**Which pressure gives the wanted c-axis Drude plasma energy for Ca2N (R-3m)**

At which pressure does the c-axis Drude plasma energy of Ca2N (R-3m) equal 1.06 eV, within 0.01 eV? Calculations with PBEsol in VASP 6.6.1 settle it. Settings are fixed in advance. They are 0, 1, 2 and 3 GPa, and runs are possible at these only.

A first calculation at 0 GPa gives 0.96 eV.

No setting lies past the one used first. That first value was too low. The search can therefore move in one direction only. It moves to 2 GPa, which gives 1.06 eV. This lies within the tolerance. The search took two runs.